The aim is to find the pressure at which ZrN (rock salt) has a density of 7.65 g/cm³, to within 0.02 g/cm³. Runs are made with r2SCAN in the unnamed code. The calculations are limited to 0, 4, 8 and 16 GPa, and no other settings are possible.

The first run, at 0 GPa, gives 7.25 g/cm³. The value so far is too low. Since pressure raises the density, the next setting should lie on the side that corrects this, so the next run uses 8 GPa. It gives 7.46 g/cm³. A straight line through the last two runs reaches the target at about 15.2 GPa. The nearest available setting is 16 GPa, which gives 7.65 g/cm³. This is within the tolerance, so the search stops here.